This search looks for the strain along [001] under uniaxial stress that gives Ti2SiGe3 (C2) a mean nearest-neighbour distance of 2.568 Å, within 0.002 Å. All runs use PET-MAD-S 1.6 in UPET. Runs can only be done at the following settings: -1, -0.5, 0, +0.5 and +1 %.

Starting at 0 %, we get 2.588 Å. Running -0.5 % next gives 2.578 Å. The choice of side comes from the fact that stretching a crystal usually moves its atoms apart, and the value before it was too high.

The last two runs, joined by a straight line, point to about -1.00 %. So we take -1 %, the closest available setting, which gives 2.568 Å. This is close enough to 2.568 Å: -1 % gives 2.568 Å. That makes three runs altogether.

All runs mentioned so far are listed below in the order they were carried out.

| strain (%) | mean nearest-neighbour distance (Å) |
|---|---|
| 0 | 2.588 |
| -0.5 | 2.578 |
| -1 | 2.568 |